### A target minimum direct gap among crystals of four elements

Task: among 8 crystals of four elements, find one whose minimum direct gap is 1.1 eV, within 0.1 eV. The minimum direct gap comes from mBJ calculations in VASP 6.6.1, done one at a time. Before these calculations, the structures had been relaxed with PBE.

For each candidate, the mean atomic mass is already available:

```
candidate,structure,mean atomic mass (u)
Ca2TaBiO6,Pmm2,57
CaYScO4,I4mm,34
Al2Ga3Sb2As3,Imm2,73
ZnHgTeSe,Pmm2,118
TiSnPb2O6,P4mm,68
Hf2SiSnO8,Cmm2,53
Mg2ZnCdO4,P4/mmm,36
MgCdGe2O4,Pm,43
```

The search relies on a trend seen in earlier results for crystals of four elements. Those with a higher mean atomic mass mostly have a smaller minimum direct gap. TiSnPb2O6 is calculated first. The result is 3.4 eV. Since the value is too high, ZnHgTeSe is chosen next for its higher mean atomic mass, 118 u. It gives 0.7 eV. Too low. The search moves to a lower mean atomic mass and takes Al2Ga3Sb2As3 (73 u). Its result is 1.1 eV. That matches the target of 1.1 eV, so this is the crystal sought. The search stops here.